The goal is a lattice parameter a of 4.6143 Å for LaNbSe4 (P-4m2), give or take 0.0050 Å. The question is what pressure gets there. We use PET-MAD-S 1.6 calculations in UPET to find out. Runs were possible at a fixed set of settings only. These were 0, 1.5, 3 and 4.5 GPa.

The first run is at 0 GPa. It gives 4.6509 Å.
It is known that pressure usually shortens the lattice parameters. With the value too high, the search turns to 3 GPa. The result there is 4.6015 Å.
Somewhere between 0 GPa and 3 GPa is the right setting. We test 1.5 GPa and get 4.6250 Å.
No setting hits the target. 1.5 GPa and 3 GPa sit next to each other, and their results bracket 4.6143 Å. Both miss by more than the tolerance allows. 1.5 GPa comes closest, at 4.6250 Å. Drawing a straight line between them puts the target near 2.2 GPa.